Tuning the in-plane stress of Al2GaAs3 (P3m1) by biaxial strain in the (0001) plane

This search looks for the biaxial strain in the (0001) plane giving Al2GaAs3 (P3m1) an in-plane stress of -1.5 GPa, with a tolerance of 0.3 GPa. Each run is a GFN1-xTB calculation in tblite. We can run at -2.4, -1.2, +1.2 and +2.4 % and at no other settings.

The first run, at -2.4 %, gives -3.4 GPa.

Because more stretching needs more tensile stress, and the current value is too low, -1.2 % is the setting to try next. It gives -1.6 GPa. Inside the tolerance, so no further runs are needed. Two runs in all.